# Search over biaxial strain in the (0001) plane for a target volume per atom in Ge (P6_3/mmc)

Sought here is the biaxial strain in the (0001) plane at which Ge (P6_3/mmc) attains a volume per atom of 23.801 Å³, within 0.050 Å³, as calculated with PBE in VASP. At present, runs can be set up at -0.75, 0, +0.75 and +1.5 % only.

Starting at 0 %, the calculation yields 24.136 Å³.

So far the value is too high. Since stretching a crystal usually gives it more volume, the next setting lies on the side that corrects this, and -0.75 % gives 23.827 Å³. The target of 23.801 Å³ is met within the tolerance, and no further runs are needed.